## Selecting among crystals of space group P3m1 by volume per atom

Which of 11 crystals of space group P3m1 has a volume per atom of 30.519 Å³, within 0.800 Å³? The volume per atom is determined for one candidate at a time with UPET 0.3.1 using PET-OMat-S.

The mean atomic mass of every candidate is already known and is listed in the following table.

```json
[
  {"candidate": "BeSiN2", "mean atomic mass (u)": 16.3},
  {"candidate": "Al2Ga3BN6", "mean atomic mass (u)": 29.8},
  {"candidate": "Zn2HgTe3", "mean atomic mass (u)": 119.0},
  {"candidate": "Al6SbN5", "mean atomic mass (u)": 29.5},
  {"candidate": "Cd4TeSeS2", "mean atomic mass (u)": 90.0},
  {"candidate": "Al4Pt2Ru2Mo", "mean atomic mass (u)": 88.5},
  {"candidate": "Hg2PCl", "mean atomic mass (u)": 116.9},
  {"candidate": "ZrTaC2", "mean atomic mass (u)": 74.0},
  {"candidate": "Ga4As3N", "mean atomic mass (u)": 64.7},
  {"candidate": "WMoSi", "mean atomic mass (u)": 102.6},
  {"candidate": "YAlP2", "mean atomic mass (u)": 44.5}
]
```

Earlier results for crystals of space group P3m1 show that those with a higher mean atomic mass mostly have a larger volume per atom, and this trend guided the choice of candidates. The first calculation, for WMoSi, returns 15.212 Å³. Because the last value is too low, Zn2HgTe3 is chosen next for its higher mean atomic mass of 119.0 u, yielding 31.912 Å³. A straight line through the last two results puts the target at a mean atomic mass of about 117.6 u. Of the remaining candidates, Hg2PCl comes nearest with 116.9 u, and it gives 30.035 Å³. As this result meets the target within the tolerance, this crystal is the one being looked for, and the search was complete after three runs.